The task is to identify, among 13 crystals that contain hydrogen, a crystal whose minimum direct gap equals 4.8 eV within 0.2 eV. Calculations are performed with PBE in FLEUR for one candidate at a time. As a preliminary step, the crystal structures had been relaxed with PBEsol, and these structures were then used unchanged.

To guide the search, we use the mean atomic mass, which is known for each candidate and is shown below.

| candidate | mean atomic mass (u) |
|---|---|
| ScHF2 (P4/mmm) | 20.99 |
| RbMgHBr2 (Pmmm) | 54.12 |
| SrAlGeH (P3m1) | 47.06 |
| BaH2 (Pnma) | 46.45 |
| Na2HF (P4/mmm) | 16.50 |
| SrGaSiH (P3m1) | 46.61 |
| YHF2 (P4/mmm) | 31.98 |
| CaHF (half-Heusler) | 20.03 |
| K2MgH2F2 (I4/mmm) | 20.36 |
| BaSrH4 (P4/mmm) | 38.16 |
| LiHF2 (R-3m) | 11.49 |
| Sr2MgH6 (P-3m1) | 22.84 |
| Rb4HCl3 (P4/mmm) | 56.15 |

Among crystals that contain hydrogen, a higher mean atomic mass has in earlier results mostly gone together with a smaller minimum direct gap. The search uses this to decide which candidate to try.

1. We begin with BaH2, and the calculation gives 3.4 eV.
2. Since the result lies below the target, we turn to a crystal with a lower mean atomic mass, namely BaSrH4 at 38.16 u. It gives 1.1 eV.
3. The result for BaSrH4 moved away from the target, contrary to the rule of thumb, so the mean atomic mass is evidently not the only factor. The search continues nonetheless. Because the last result is too low, we move to Na2HF, whose mean atomic mass of 16.50 u is lower. The calculation yields 5.0 eV.

Since the value falls inside the tolerance, the search ends here with this crystal as the one sought.